The question is at which biaxial strain in the (001) plane the density of La2Sb (I4/mmm) reaches 7.12 g/cm³, within 0.01 g/cm³. Calculations with PBEsol in VASP 6.6.1 provide the answer. Calculations are available only at -0.8, 0, +0.8 and +1.6 %, so the search is confined to these settings.

The first calculation, at +0.8 %, gives 6.97 g/cm³.

Because stretching a crystal usually lowers its density, a result that is too low points to the side of the range where -0.8 % lies, and the run at that setting gave 7.13 g/cm³.

That result falls within the tolerance, which brought the search to an end.